AuSn4 (Ccce): setting the density with the biaxial strain in the (100) plane

Using PET-MAD-S 1.6 in UPET, we look for the biaxial strain in the (100) plane that brings the density of AuSn4 (Ccce) to 8.934 g/cm³, with a tolerance of 0.020 g/cm³. The available settings are limited to -3.6, -2.4, -1.2 and 0 %.

The first calculation is done at -3.6 %. It comes out at 9.044 g/cm³.
Our current value is too high, and stretching a crystal usually lowers its density. The search therefore moves to -2.4 %, which gives 8.938 g/cm³.
The result is close enough to the target, so we are done after two runs.